## How the biaxial strain in the (0001) plane can be chosen to give Al2O3 (R-3c) a set volume per atom

We now ask at which biaxial strain in the (0001) plane the volume per atom of Al2O3 (R-3c) reaches 8.54 Å³, to within 0.02 Å³, and we answer this with calculations using PBE in VASP. In answering this, we are restricted to the settings at which a run can be made, namely -1.6, -0.8, 0, +0.8 and +1.6 %.

The search opens with a run at 0 %, which gives 8.75 Å³. To correct a value that is too high, we use the fact that stretching a crystal usually gives it more volume. It points to -1.6 % as the next setting, for which we find 8.54 Å³. The result therefore lies close enough to the target of 8.54 Å³, and we stop after two runs.